At what biaxial strain in the (010) plane does the volume per atom of Zn7HgTe8 (Pm) come to 29.4 Å³, to within 0.1 Å³? I looked for it with Stillinger-Weber, run in LAMMPS. I can only run it at -1.5, 0, +1.5 and +3 %.

At 0 %, the first result is 29.0 Å³.

The current value is too low. The relevant fact here is that stretching a crystal usually gives it more volume. Following it, the next setting is +1.5 %. That run gives 29.4 Å³. That is close enough to the target of 29.4 Å³, and I stopped there.